We are given 13 crystals of space group R3. We look for one whose Young's modulus equals 81.14 GPa to within 7.00 GPa. Each candidate is calculated separately with MACE-MPA-0+D3(BJ) in MACE. Before starting, we collect the volume per atom of each candidate. These results come from earlier calculations and appear in the table below.

| candidate | volume per atom (Å³) |
|---|---|
| LaLuSc2O6 | 13.00 |
| ScAl3O6 | 9.26 |
| AlIn3O6 | 11.68 |
| LuAl3O6 | 9.55 |
| Li2TaSbO6 | 11.18 |
| LaGaIn2O6 | 12.82 |
| Ca2TiSnO6 | 12.89 |
| LaSc2RuO6 | 12.64 |
| ScGa5N6 | 11.73 |
| MgZnSn2O6 | 11.55 |
| Ce2CdSnO6 | 15.38 |
| MgZnGe2O6 | 9.99 |
| MgZnSi2O6 | 8.97 |

Among crystals of space group R3, a larger volume per atom mostly goes with a lower Young's modulus. This is known from earlier results. It helps us choose the next candidate.

The search begins with ScGa5N6, which gives 216.14 GPa. This is too high. So we choose a crystal with a larger volume per atom: Ce2CdSnO6, with 15.38 Å³. It gives 77.57 GPa. This is within the tolerance. So this crystal is the one we were looking for.